**Which strain along [1-100] under uniaxial stress gives AlB5N6 (P-62m) the wanted minimum direct gap**

The target is a minimum direct gap of 3.67 eV for AlB5N6 (P-62m), within 0.01 eV, and the setting to find is the strain along [1-100] under uniaxial stress. The runs used rev-vdW-DF2 in Quantum ESPRESSO 7.5. Runs are possible only at -1.5, 0, +1.5 and +3 %.

The first setting is +1.5 %. The result is 3.72 eV. Since the result is too high and a single run shows no direction, I ran +3 % next. It gives 3.67 eV. That is within the tolerance of the target, so the search ends here.